**Identifying a crystal among crystals that contain hydrogen with a required density**

The aim is to find, among 9 crystals that contain hydrogen, a crystal whose density is 0.82 g/cm³ to within 0.10 g/cm³. Candidates are calculated one after another using PBE in VASP.

The table below gives the known mean atomic mass for every candidate.

```
candidate         mean atomic mass (u)
NaH (Pmmn)                        12.0
LiH (WC type)                      4.0
Ca2H3 (P-3m1)                     16.6
Sn3H (P6_3/mmc)                   89.3
Li3H2 (Cm)                         4.6
CuH2 (CdI2 type)                  21.9
Al2H (I4/mmm)                     18.3
Na16H (P1)                        21.7
Al5H (P6/mmm)                     22.7
```

The selection is guided by a trend seen in earlier results for crystals that contain hydrogen: those with a higher mean atomic mass tend to have a higher density. Ca2H3 is calculated first. Its density is 1.90 g/cm³. The value lies above the target. Moving to a lower mean atomic mass, the next choice is LiH (mean atomic mass: 4.0 u), with the result 0.80 g/cm³. This is the crystal that was sought, and the search ends here.